My aim was to find the biaxial strain in the (001) plane for which the band gap of LiLaSb2O7 (I-4m2) comes to 0.45 eV with an accuracy of 0.03 eV. I did this with LDA in Quantum ESPRESSO 7.5. The settings available to me were -4.5, -3, -1.5 and 0 %, and no others.

I started at 0 % and got 0.30 eV. Since I had started at one end of the range and the result was too low, I could only move in one direction. I chose -1.5 % next, and it gave 0.44 eV. That is close enough to the target of 0.45 eV, and the search ended after two runs.